The goal is to find, among 11 films that contain arsenic, a crystal whose surface energy is 0.78 J/m² to within 0.01 J/m². The surface energy was computed with SevenNet-l3i5 in SevenNet 0.13.0, candidate by candidate. For each candidate, the mean nearest-neighbour distance is already available from earlier calculations:

```
candidate	crystal structure	film	mean nearest-neighbour distance (Å)
Al2Ga3As5(010)	Cm	6.0 Å	2.46
Al3SbAs2(100)	I-4m2	4.2 Å	2.49
NiRhAs(100)	P4/nmm	8.9 Å	2.39
AlGaSbAs(11-20)	P3m1	4.2 Å	2.48
In3AsP2(11-20)	P3m1	4.2 Å	2.55
AlGa4AsP4(11-20)	R3m	3.9 Å	2.33
Al5As3P2(11-20)	R3m	6.0 Å	2.40
In5As4P(100)	I-4m2	6.5 Å	2.65
Li2AlGa2As(11-20)	P3m1	8.5 Å	2.62
SrAl2GaAs(11-20)	P3m1	6.4 Å	2.66
YAsO4(110)	I4_1/amd	7.5 Å	1.82
```

Among films that contain arsenic, the earlier data show mean nearest-neighbour distance and surface energy mostly moving in opposite directions: a larger mean nearest-neighbour distance usually means a lower surface energy. The choice of candidates follows that.

Starting with Li2AlGa2As(11-20), the calculated surface energy is 0.49 J/m². The value falls short, so the search moves to a smaller mean nearest-neighbour distance. AlGa4AsP4(11-20), with 2.33 Å, comes out at 0.58 J/m². That's too low, so next is a crystal with a smaller mean nearest-neighbour distance: YAsO4(110), at 1.82 Å. It gives 0.78 J/m². This one meets the target of 0.78 J/m², so the search ends here after three runs.